At which pressure does the minimum direct gap of Ba2ZnMoO6 (Fm-3m) come to 2.33 eV, within 0.01 eV? Calculations with PBEsol in FLEUR are used to answer this. Before the present calculations, each structure was relaxed with PBE. Results can be obtained for 0, 4, 8, 12 and 16 GPa, and for no setting in between or beyond.

At 0 GPa, the first calculation gives 2.28 eV. Starting from an extreme setting gave a value that is too low. That leaves settings on one side only, and the next run, with 4 GPa, gives 2.33 eV. The value falls inside the tolerance, which ends the search.